# Mean nearest-neighbour distance of Hf5Se4S6 (P3m1) as a function of biaxial strain in the (0001) plane

Runs with SevenNet-0+D3(BJ) in SevenNet are used to find the biaxial strain in the (0001) plane at which Hf5Se4S6 (P3m1) reaches a mean nearest-neighbour distance of 2.5877 Å. A deviation of up to 0.0010 Å is accepted. We can run at -2, -1, 0, +1 and +2 %. No other settings are possible.

The search begins with a run at +2 %, which gives 2.5947 Å.

The current value is too high. The next setting follows from physics, because stretching a crystal usually moves its atoms apart. We choose +1 %. It yields 2.5870 Å.

The target of 2.5877 Å is reached at +1 %, where the value is 2.5870 Å.

By interpolation, the value would be exactly 2.5877 Å at about +1.09 %.